## Finding the share of Ge replaced by Si at which Fe2GeSn (P-6m2) reaches a target density

We sought the share of Ge replaced by Si at which the density of Fe2GeSn (P-6m2) reaches 8.14 g/cm³, within 0.05 g/cm³, using PBEsol calculations in VASP. Only the settings 0, 33.3, 66.7 and 100 % are accessible in the present set of runs.

The first run, at 33.3 %, gives 7.86 g/cm³. This is too low. Since one run does not show which direction to take, a second run was made at 100 %, giving 7.22 g/cm³. From a straight line through the two most recent points, the target lies at roughly 4 %. At 0 %, the closest setting available, we obtain 8.15 g/cm³. The result agrees with the target of 8.14 g/cm³ within the tolerance, so the search stopped here.